Find the biaxial strain in the (11-20) plane for which the minimum direct gap of SiC (P6_3mc) equals 4.18 eV, within 0.01 eV. The calculations use G0W0@PBE and run in VASP 6.6.1. All structures were first relaxed. This was done with PBEsol. The runs can be done at -1, 0, +1 and +2 %. No other settings are possible.

Start with 0 %. The calculation returns 4.29 eV. The value exceeds the target. A second point is needed to see the trend. At -1 % we get 4.30 eV.

The direction was wrong. A run on the other side, at +2 %, gives 4.07 eV. Fit a straight line to the last two points. The target falls at about +0.6 %. So the next run is at +1 %. It gives 4.18 eV. The result lies within the tolerance. We are done after four runs.